## Biaxial strain in the (001) plane as a control on the minimum direct gap of GaN5O14 (I-4)

At which biaxial strain in the (001) plane does the minimum direct gap of GaN5O14 (I-4) reach 1.486 eV, within 0.009 eV? I answer this question with calculations using rev-vdW-DF2 in Quantum ESPRESSO. The available data are limited to the settings 0, +1.5, +3 and +4.5 %.

I started the search at 0 %, where the value comes out as 1.554 eV. I began at one end of the range of settings, and the result there was too high. All remaining candidates lie on the opposite side, so the second run uses +1.5 %. It gives 1.489 eV. The result falls within the tolerance, and two runs were enough to reach it.